### Search over strain along [11-20] under uniaxial stress for a chosen minimum direct gap of W3MoTe8 (P-6m2)

I search for the strain along [11-20] under uniaxial stress that gives W3MoTe8 (P-6m2) a minimum direct gap of 0.85 eV (tolerance 0.01 eV), calculating with PBE in CP2K 2026.2. The structures were relaxed beforehand with rev-vdW-DF2, not with the method used here. I can only run the calculations at -2.4, -1.2, 0, +1.2 and +2.4 %.

The first setting I try is −2.4 %. Result: 1.00 eV. The first run already sat at an end of the available settings and gave a value that is too high. Only one direction is left to try. I took 0 %, which gives 0.92 eV.

Taking the last two points as a straight line puts the target at roughly +2.1 %, so I go to +2.4 %, the nearest setting. It gives 0.85 eV. This is close enough to 0.85 eV, and the search ends.